In this example we search for a value of the strain along [0001] under uniaxial stress. At that value, the Fermi velocity of FeNi3 (R-3m) should be 2.668 ×10⁵ m/s, give or take 0.005 ×10⁵ m/s. We use PBE in FLEUR for every run. Keep in mind how the structures were prepared. They were relaxed earlier with PBEsol. Keep in mind that only a few settings are available. They are -3.6, -2.4, -1.2 and 0 %.

First we try 0 %. We obtain 2.769 ×10⁵ m/s.

The first run sat at one end of the range of settings, and its result came out too high. That leaves settings on one side only. The next run, at -1.2 %, gives 2.745 ×10⁵ m/s.

The result got closer to the target. It still has not reached it. We go on to -3.6 % and get 2.667 ×10⁵ m/s.

The result is close enough to the target of 2.668 ×10⁵ m/s. We can stop the search now.